At which biaxial strain in the (10-10) plane does the minimum optical phonon frequency of CoRh (WC type) come to 171.1 cm⁻¹, within 1.0 cm⁻¹? Calculations with PBEsol in VASP give the answer. Calculations are available only at the following settings: -2.4, -1.2, 0, +1.2 and +2.4 %.

Starting at -1.2 %, we obtain 164.8 cm⁻¹. That is too low, and one run alone does not show which way to go, so a second run is made at 0 %. It gives 160.2 cm⁻¹. A linear estimate from the last two runs puts the target near -2.8 %. We use the closest available setting, -2.4 %, and get 170.9 cm⁻¹. The result lies within the tolerance, and no further runs are needed.

The following table gathers the runs discussed above and keeps the order in which they were made.

| strain (%) | min. optical phonon at Γ (cm⁻¹) |
|---|---|
| -1.2 | 164.8 |
| 0 | 160.2 |
| -2.4 | 170.9 |